Tuning the lattice parameter a of Al3NiW (I4mm) by pressure

Using PBE in VASP, we search for the pressure that gives Al3NiW (I4mm) a lattice parameter a of 3.116 Å, within 0.004 Å. Only the settings 0, 2.5, 5, 7.5 and 10 GPa were available for the calculations.

We start at 0 GPa, which gives 3.141 Å.
The value so far is too high. Since pressure usually shortens the lattice parameters, the next setting should lie on the side that corrects this, so we try 5 GPa, which gives 3.098 Å.
A linear estimate from the last two runs puts the target near 2.9 GPa, so we run at 2.5 GPa, the closest setting available, and get 3.119 Å.
That is close enough to the target of 3.116 Å, and the search stops after three runs.

The runs discussed so far are summarised below in the order in which they were performed.

```
pressure (GPa)  a (Å)
0               3.141
5               3.098
2.5             3.119
```